This search examines 10 crystals of space group Pmn2_1 that contain silicon for a minimum optical phonon frequency of 102.10 cm⁻¹, with a tolerance of 2.00 cm⁻¹. Each candidate is calculated individually with PET-OMAD-S, using UPET 0.3.1. The mean atomic mass of each candidate is already known and is listed below.

```
candidate	mean atomic mass (u)
Pt2SiSn	134.2
Lu2Ru2SiGe	108.8
ScVSi2	38.0
TaPtSi2	108.0
ZrPtSi2	85.6
AgIrSi2	89.1
TiPdSi2	52.6
Sc2Ru2SiGe	65.5
TiPtSi2	74.8
PtIrSi2	110.9
```

In earlier results for crystals of space group Pmn2_1 that contain silicon, the crystals with a higher mean atomic mass mostly have a lower minimum optical phonon frequency. The search makes use of this.

The first calculation, for ScVSi2, gives 163.80 cm⁻¹. This is too high, so a crystal with a higher mean atomic mass is taken next. The choice is AgIrSi2, with a mean atomic mass of 89.1 u, and it gives 76.76 cm⁻¹. A straight line through the last two results puts the target at a mean atomic mass of about 74.2 u. Of the remaining candidates, TiPtSi2 comes closest, at 74.8 u, and gives 99.04 cm⁻¹. A linear estimate from the last two results places the target near a mean atomic mass of 72.8 u. The nearest remaining candidate is Sc2Ru2SiGe, with 65.5 u, which yields 101.16 cm⁻¹. Accordingly, this is the crystal sought, and the search is concluded.